The question here is which biaxial strain in the (0001) plane brings the minimum direct gap of AlInO3 (P6_3/mmc) to 4.280 eV within 0.007 eV, and we address it with HSE06@PBE in GPAW 26.7.0. All structures had previously been relaxed with PBEsol, a different method from the one used for the properties. Because the runs could be performed only at -0.5, 0, +0.5 and +1 %, the search for the wanted value is restricted to these settings.

We begin at 0 %, which yields 4.331 eV. The value is too high. Because one run cannot indicate the direction, a second one at +1 % is needed, and it gives 4.236 eV.

A linear estimate from the last two runs points to about +0.54 %, so we run at +0.5 %, the closest available setting, and obtain 4.283 eV. This meets the target of 4.280 eV within the tolerance, and the search stops.